A search through crystals of space group C2 that contain arsenic for a given minimum optical phonon frequency

One of 10 crystals of space group C2 that contain arsenic is wanted with a minimum optical phonon frequency of 62 cm⁻¹, within 2 cm⁻¹. Candidates are calculated one at a time with GFN1-xTB, using tblite. The mean atomic mass of all candidates is already available and is shown below.

| candidate | mean atomic mass (u) |
|---|---|
| Al5As2P3 | 37.77 |
| In2AsP | 83.88 |
| Al3Ga4As7 | 63.16 |
| Al2AsP | 39.96 |
| In7As2P5 | 79.18 |
| AlGa2As2P | 57.87 |
| Al5Ga2As7 | 57.06 |
| In5As2P3 | 81.69 |
| Ga2AsP | 61.34 |
| B5As2P3 | 29.68 |

In earlier calculations on crystals of space group C2 that contain arsenic, a higher mean atomic mass has mostly been accompanied by a lower minimum optical phonon frequency, which gives the search a sensible direction.

The calculation begins with Al5Ga2As7 and returns 66 cm⁻¹.

Since the value is above the target, the search moves to a crystal with a higher mean atomic mass, namely AlGa2As2P (57.87 u), which gives 65 cm⁻¹.

That is too high, so the next candidate should have a higher mean atomic mass: Al3Ga4As7, with 63.16 u. It gives 61 cm⁻¹.

That falls inside the tolerance, so this is the crystal the search set out to find.